Finding the share of Mg replaced by Ca that gives Mg4OF6 (P4_2/nmc) a chosen mean nearest-neighbour distance

The aim is to find the share of Mg replaced by Ca at which the mean nearest-neighbour distance of Mg4OF6 (P4_2/nmc) reaches 2.010 Å, within 0.001 Å. Calculations with PBEsol in VASP answer this. Each calculation must use one of the settings 0, 12.5, 50, 75 and 100 %. Settings outside this list are not available.

At 0 %, the result is 2.007 Å. The first run was made at an extreme setting. Its result was too low. This left only the settings on one side as candidates. The next choice was 50 %, which gave 2.079 Å.

The runs at 0 % and 50 % enclose the target. The intermediate setting 12.5 % gives 2.010 Å. The target was 2.010 Å, and this result lies within the tolerance. The search therefore ends.